## Tuning the lattice parameter c of Nb2Si3C5 (Imm2) by share of C replaced by B

Calculations with PBEsol in the unnamed code are used to determine the share of C replaced by B at which Nb2Si3C5 (Imm2) has a lattice parameter c of 4.618 Å, within 0.010 Å. Runs can be carried out at 0, 4, 10 and 20 %, and at no other settings.

For the first run, at 4 %, the value obtained is 4.666 Å. Because the value exceeds the target and one run gives no direction, the next calculation is made at 0 %, with the result 4.672 Å. The last step went the wrong way, so the next run is made on the other side, at 10 %. The result is 4.653 Å. The last step moved in the right direction but not far enough. A run further on, at 20 %, gives 4.597 Å. The target 4.618 Å falls between the results for 10 % and 20 %, which are adjacent settings. Both miss the tolerance. Closest: 20 %, at 4.597 Å. A straight line between the two results crosses the target near 16.2 %.